We search 13 crystals that contain gallium for a minimum optical phonon frequency of 32.66 cm⁻¹, within 5.00 cm⁻¹, and calculate the minimum optical phonon frequency for one candidate at a time with SevenNet-l3i5 in SevenNet. Earlier calculations give the bulk modulus of each candidate, as listed below.

```
candidate           bulk modulus (GPa)
AlGa4InP6 (P3m1)                  68.7
BaAl2Ga2 (C2/m)                   47.8
Mg3AlGaO6 (R3m)                  149.7
Ga3SbAs2 (P3m1)                   52.4
AlGa2InO6 (P-3m1)                185.1
Ga4InN5 (Imm2)                   162.0
ScAl2GaN4 (P-42m)                158.5
Al5GaWO12 (P1)                   196.9
GaInP2 (P-4m2)                    62.5
Ga2InSbAs2 (P3m1)                 44.2
AlGa2In2Sb5 (Imm2)                33.9
AlGaCu6 (Pmm2)                   133.9
YGaTl (P-62m)                     66.5
```

Among crystals that contain gallium, a higher bulk modulus mostly goes with a higher minimum optical phonon frequency, according to earlier results. This guides which candidate I pick next.

Our first calculation treats ScAl2GaN4 and gives a minimum optical phonon frequency of 181.66 cm⁻¹. This is above the target, so we pick a crystal with a lower bulk modulus next: AlGa2In2Sb5, with a bulk modulus of 33.9 GPa. It gives 33.96 cm⁻¹. That is close enough to 32.66 cm⁻¹, and the search ends with this crystal.